# Finding the pressure at which Ag (fcc) reaches a given transverse speed of sound

Exercise: at which pressure does the transverse speed of sound of Ag (fcc) reach 1.98 km/s, within 0.01 km/s? We answer this with PBEsol calculations in Quantum ESPRESSO. Consider only 0, 3, 6 and 9 GPa, since runs at any other setting are not possible here.

The run at 0 GPa returns 1.83 km/s.

At the outermost setting the value is too low. The remaining candidates all lie on one side, and the next is 3 GPa. This run gives 1.91 km/s.

From the last two runs, a linear estimate gives 5.6 GPa. The run at the nearest setting, 6 GPa, yields 1.98 km/s.

The result is within the tolerance of the target value, so no further run is needed. The search took three runs.